Finding the biaxial strain in the (100) plane that gives Zr4Hf3N7 (C2/m) the density we want

Our task is to find the biaxial strain in the (100) plane at which Zr4Hf3N7 (C2/m) has a density of 10.35 g/cm³, within 0.02 g/cm³. We shall do this by running LDA calculations in SIESTA. Runs are possible at 0, +1, +2 and +3 %, and at no other settings in between or beyond these.

Starting at +2 %, we obtain 10.12 g/cm³. With the value currently too low, we can use the fact that stretching a crystal usually lowers its density. This points us to 0 %, which gives 10.36 g/cm³. This lies within the tolerance, so the search is finished after two runs.